Using PET-OMAD-S in UPET 0.3.1, we searched for the share of Si replaced by Sn at which the mean nearest-neighbour distance of Si3Ge3N8 (R-3m) equalled 1.8444 Å within 0.0100 Å. Calculations were limited to the settings 0, 33.3, 66.7 and 100 %.

The search started with a run at 100 %, which gave 2.0374 Å. With the first run at the end of the available range and its result too high, every remaining candidate lay on one side. We took 33.3 % next and obtained 1.8712 Å. Since the last step had not gone far enough, we continued to 0 %, which gave 1.8378 Å. This fell within the tolerance, so the search was complete after three runs.

All runs from this exercise are collected in the following table in the order in which they were made.

| share replaced (%) | mean nearest-neighbour distance (Å) |
|---|---|
| 100 | 2.0374 |
| 33.3 | 1.8712 |
| 0 | 1.8378 |